**Matching a target density in HfNb5N6 (P-6m2) through the strain along [11-20] under uniaxial stress**

The question is at which strain along [11-20] under uniaxial stress the density of HfNb5N6 (P-6m2) reaches 9.41 g/cm³, within 0.01 g/cm³. I answered it with calculations using PBEsol in Quantum ESPRESSO. As for the grid, it covers -1.2, 0, +1.2 and +2.4 % and nothing in between, since no other settings could be run.

A first run at +1.2 % yields 9.46 g/cm³.
The value so far is too high. Since stretching a crystal usually lowers its density, the next setting to try is +2.4 %, which gave 9.40 g/cm³.
That matches 9.41 g/cm³ within tolerance, so the search is done.